Finding the thickness of a hydrogen-capped film with (111) faces that gives C (diamond) a target minimum direct gap

This search asks at which thickness of a hydrogen-capped film with (111) faces the minimum direct gap of C (diamond) reaches 3.47 eV, within 0.02 eV. HSE06@PBE calculations in GPAW 26.7.0 answer it. Before these calculations, we relax all crystal structures with PBE. A run is possible at 6.2, 10.3, 14.4 and 18.6 Å, and at no setting in between or beyond.

The first run, at 6.2 Å, gives 3.67 eV. A value that is too high at the outermost setting leaves only one direction open. The search therefore tries 10.3 Å next and obtains 3.46 eV. The target, 3.47 eV, is reached within the tolerance, and the search stops.